We look for a shear modulus of 61 GPa, within 1 GPa, among 10 crystals of space group R-3m that contain copper. Each candidate gets its own EAM calculation in LAMMPS.

For each candidate, the mean nearest-neighbour distance is known from earlier calculations. The table shows these values.

| candidate | mean nearest-neighbour distance (Å) |
|---|---|
| Fe5Cu3 | 2.559 |
| Al4Cu | 2.750 |
| CuAg | 2.743 |
| Cu4Pt | 2.552 |
| Co3Cu | 2.505 |
| Ni2Cu5 | 2.529 |
| Zr2FeCu3 | 2.594 |
| Cu3Pb | 2.604 |
| Ta7Cu6 | 2.596 |
| Cu3Pt2 | 2.582 |

Earlier results for crystals of space group R-3m that contain copper show that a larger mean nearest-neighbour distance mostly goes with a lower shear modulus. This guides the choice among these candidates.

The search begins with Cu4Pt. The result is 41 GPa. The result is below the target, so we pick a crystal with a smaller mean nearest-neighbour distance. This is Co3Cu, with 2.505 Å. It yields 61 GPa. The result matches the target within the tolerance. The search ends with this crystal after two runs.